This section determines the strain along [11-20] under uniaxial stress for which the Fermi velocity of Ru (hcp) is 6.53 ×10⁵ m/s within 0.01 ×10⁵ m/s. All runs use PBEsol in VASP 6.6.1. Runs are available at -1.5, -0.75, 0, +0.75 and +1.5 % and at no intermediate or further settings.

The first run, at 0 %, gives 6.59 ×10⁵ m/s.

The value is above the target, and the direction of change is not yet known, so a second run is done at -1.5 %, giving 6.64 ×10⁵ m/s.

Drawing a straight line through the last two points puts the target near +1.80 %. The run at +1.5 %, the nearest available setting, gives 6.53 ×10⁵ m/s.

This is within the tolerance, so the search ends after three runs.